Finding a crystal with the wanted elastic constant C33 among crystals that contain tungsten

We have 10 crystals that contain tungsten and want the one whose elastic constant C33 is 211 GPa, give or take 10 GPa. Using MACE-MPA-0 in MACE, we compute the elastic constant C33 candidate by candidate.

We start from known values. Earlier calculations give the following formation energies:

```
candidate         formation energy (eV/atom)
AlW2 (P4_2/mnm)                        -0.02
TiCr2WC2 (P4mm)                        -0.35
ZrNbWN3 (I4mm)                         -0.95
TaCo3Ru3W (P4mm)                       -0.09
TaWGe4 (P4/mmm)                        -0.06
Nb2WCN2 (P3m1)                         -0.58
VWC2 (P-4m2)                            0.15
TaWSb2 (P-6m2)                          0.42
HfTaWC (P-6m2)                         -0.25
TaNbW2 (P4/mmm)                        -0.07
```

We can use a trend from earlier results. For crystals that contain tungsten, the elastic constant C33 is mostly lower where the formation energy is higher.

Starting with TaCo3Ru3W, we get 425 GPa.

Since the result is above the target, we pick TaWSb2, with a higher formation energy of 0.42 eV/atom. Result: 215 GPa.

That is within the tolerance, so the search is over.